## Which pressure gives V (bcc) the volume per atom we want

Using PET-MAD-S 1.6 in UPET, we look for the pressure at which V (bcc) reaches a volume per atom of 12.86 Å³, allowing 0.03 Å³ either way. Runs can only be done at the following settings: 0, 1.5, 3 and 6 GPa.

The first run, at 0 GPa, gives 13.47 Å³. The value so far is too high. Since pressure lowers the volume per atom, the next setting to try is 1.5 GPa, and it gives 13.31 Å³. From a straight line through the last two points, the target should be at roughly 5.7 GPa. At 6 GPa, the nearest setting, we get 12.84 Å³. That lands within the tolerance, so we are done after three runs.

Every run from the steps above, in order:

```
pressure (GPa),volume per atom (Å³)
0,13.47
1.5,13.31
6,12.84
```